**Searching crystals with the fluorite structure that contain oxygen for a wanted density**

Using MACE-MPA-0 in MACE, I compute the density of one candidate after another among 9 crystals with the fluorite structure that contain oxygen until one is at 11.9 g/cm³ to within 0.1 g/cm³. The mean atomic mass is already known for every candidate and is listed below.

```
candidate  mean atomic mass (u)
RhO2                         45
GeO2                         35
VO2                          28
AuO2                         76
ZrO2                         41
SbO2                         51
CO2                          15
SnO2                         50
SiO2                         20
```

For crystals with the fluorite structure that contain oxygen, earlier results suggest that when the mean atomic mass is higher, the density is mostly higher as well. That guides my next pick.

I started with SbO2 and got 6.8 g/cm³. To bring the value up I chose AuO2, whose mean atomic mass of 76 u is higher. Its result is 11.9 g/cm³. Good enough: this crystal meets the target, and it took two runs.